Candidates from a set of 9 crystals that contain titanium are calculated one at a time with r2SCAN in the unnamed code, until one shows an elastic constant C11 of 309 GPa within 10 GPa. The table below lists the formation energy of each candidate from earlier calculations.

```
candidate         structure  formation energy (eV/atom)
TiPt3            Cu3Au type                     -0.9219
HfTiC2             I4_1/amd                     -1.0355
BaTiO3     cubic perovskite                     -3.4035
YTiGa                P4/nmm                     -0.4934
TiW2                 I4/mmm                     -0.0343
ZrTiC2               P4/mmm                     -0.9526
Ti3Au            Cu3Au type                     -0.2652
TiMoN                   R3m                     -0.8669
TiAlRu                 I4mm                     -0.6770
```

In earlier results for crystals that contain titanium, the elastic constant C11 is mostly lower where the formation energy is higher. This guides which candidate we examine next.

The first candidate, YTiGa, gives 122 GPa. Since the result is too low, the next candidate has a lower formation energy. For HfTiC2 (-1.0355 eV/atom), we obtain 508 GPa. The last two results place the target at a formation energy of about -0.7560 eV/atom on a straight line. Nearest among the remaining crystals is TiAlRu (-0.6770 eV/atom), which gave 303 GPa. This crystal meets the requirement, and no further candidates need checking.